The question is which of 11 crystals that contain cadmium has a band gap of 3.854 eV, within 0.100 eV. The band gap is calculated with PBE in CP2K 2026.2, for one candidate at a time. All structures had first been relaxed with r2SCAN.

The table below lists the mean atomic mass of each candidate. These values are already known.

| candidate | structure | mean atomic mass (u) |
|---|---|---|
| ZnCdHgTe3 | Cm | 127 |
| Sc2CdSnO6 | P-6m2 | 42 |
| MgZnCdO3 | Cm | 42 |
| CaCd3C4O12 | P-1 | 31 |
| CaCdC2O6 | P2_1/c | 27 |
| Zn2CdHg3Se3S3 | P31m | 98 |
| Ca2CdGeO5 | Pmm2 | 38 |
| ZnCdO2 | P3m1 | 52 |
| Mg3Zn2Cd3S8 | Pm | 50 |
| ZnCd5Te6 | C2/m | 116 |
| ZnAl2In2CdO8 | Imm2 | 42 |

The choice is guided by earlier results. For crystals that contain cadmium, those with a higher mean atomic mass mostly show a smaller band gap.

ZnCd5Te6 is the first candidate. Its band gap is 0.000 eV. This falls short of the target. The next crystal, CaCdC2O6, has a lower mean atomic mass of 27 u. Its result is 3.856 eV. This crystal fits. Two runs were made in all.